This record follows a search through 14 films that contain tantalum for a density of states near the Fermi level of 0.55 states/eV per atom, within 0.03 states/eV per atom. Each candidate is calculated in turn with PBEsol, using the unnamed code. For each candidate, the mean nearest-neighbour distance from earlier calculations is as follows.

```
candidate,crystal structure,film,mean nearest-neighbour distance (Å)
TaMo3N4(10-10),P-3m1,7.4 Å,2.1121
TiTaAl4(010),Amm2,5.8 Å,2.7365
Ta2Nb3CN4(110),I4/mmm,4.4 Å,2.1604
Ta10Si3Pb2(101),–,"10 Å, Pb at the surface",2.6002
Ta4Nb2C3(10-10),–,"8 Å, Nb at the surface",2.1359
TiTaCN(11-20),R3m,9.2 Å,2.0843
Ta5CoMo4(110),P4/mmm,6.8 Å,2.6618
TaCu4Ag2Sn(100),–,"9 Å, Ta at the surface",2.6166
Ta2Ni3(100),P4/nmm,4.7 Å,2.4886
TaSi3C4(11-20),P3m1,4.7 Å,1.8487
Ta8W(100),I4/mmm,9.8 Å,2.7339
TaMoO4(100),Cmmm,3.5 Å,1.9525
ZrHf3Ta2Si4(100),–,"14 Å, Zr at the surface",2.5649
Ta10CoRuW8(110),–,"9 Å, Co at the surface",2.6699
```

Earlier results for films that contain tantalum show that those with a larger mean nearest-neighbour distance mostly have a higher density of states near the Fermi level. This guides the choice of the next candidate. First we calculate TaSi3C4(11-20), which gives 0.12 states/eV per atom. The value lies below the target. The next candidate, Ta2Ni3(100), has a larger mean nearest-neighbour distance of 2.4886 Å and yields 1.27 states/eV per atom. A straight line through the two latest results meets the target at a mean nearest-neighbour distance of about 2.0880 Å, so the next candidate is TiTaCN(11-20), at 2.0843 Å. It yields 0.34 states/eV per atom. A linear estimate from the last two results points to a mean nearest-neighbour distance of about 2.1756 Å. The closest candidate left is Ta2Nb3CN4(110), at 2.1604 Å. It gives 0.56 states/eV per atom. That matches the target of 0.55 states/eV per atom, so this crystal is the one sought.